This workflow searches 13 crystals with the cubic perovskite structure for a formation energy of -2.036 eV/atom, accepting results within 0.090 eV/atom. Each candidate is calculated in turn with TPSS in VASP.

For all candidates, the mean atomic mass is available in advance:

| candidate | mean atomic mass (u) |
|---|---|
| RbHgBr3 | 105.15 |
| SrZrO3 | 45.37 |
| CsBaI3 | 130.19 |
| CsPbI3 | 144.16 |
| YBO3 | 29.54 |
| RbSnBr3 | 88.78 |
| SrRuO3 | 47.34 |
| KMgF3 | 24.08 |
| CsSrI3 | 120.25 |
| KGeI3 | 98.49 |
| CsSnI3 | 126.46 |
| RbGeBr3 | 79.56 |
| LuYO3 | 62.37 |

The choice of candidate is guided by earlier results for crystals with the cubic perovskite structure: in these, the mean atomic mass and formation energy mostly rise together, so a higher mean atomic mass points to a higher formation energy. We begin with KMgF3, which gives -3.293 eV/atom. As the value falls short of the target, a crystal with a higher mean atomic mass is chosen next. This is RbGeBr3, at 79.56 u, and the result is -1.169 eV/atom. From the last two results, a linear estimate places the target at about 56.91 u in mean atomic mass. Among those left, LuYO3 is nearest, with 62.37 u, and returns -2.897 eV/atom. After three runs, the workflow stops without finding a suitable crystal. The rule that guided the search, taken together with the values obtained, places the required mean atomic mass between 62.37 u and 79.56 u. No untried candidate lies within that interval. The nearest value came from LuYO3, with -2.897 eV/atom.